# Search over the strain along [010] under uniaxial stress for a specified mean nearest-neighbour distance in WMo (Amm2)

Target: a mean nearest-neighbour distance of 2.7202 Å for WMo (Amm2), within 0.0007 Å. The setting varied is strain along [010] under uniaxial stress, and each run is carried out with PBEsol in GPAW. The permitted settings are fixed at -1.5, -0.75, 0, +0.75 and +1.5 %, and no other values can be requested.

The search begins with a run at 0 %. The result is 2.7168 Å.

At this point the result is too low. It is known that stretching a crystal usually moves its atoms apart, so the search moves to +1.5 %, obtaining 2.7239 Å.

A straight line through the last two runs reaches the target at about +0.72 %. The nearest available setting is +0.75 %, which gives 2.7203 Å.

That is within the tolerance of the target value, and no further runs are needed.